Take InI3 (P2_1/c). We change its biaxial strain in the (001) plane until the in-plane stress is -0.223 GPa, within 0.040 GPa. The calculations are PET-MAD-S 1.6+D3(BJ), done in UPET. The catch is that runs exist for -3, -1.5, +1.5 and +3 % and for nothing in between.

First try: +3 %. That gives 0.322 GPa.

The value came out too high. What we know is that more stretching needs more tensile stress. So -1.5 % is the sensible next step. It gives -0.241 GPa. That result falls inside the tolerance. The search ends here, with two runs in total.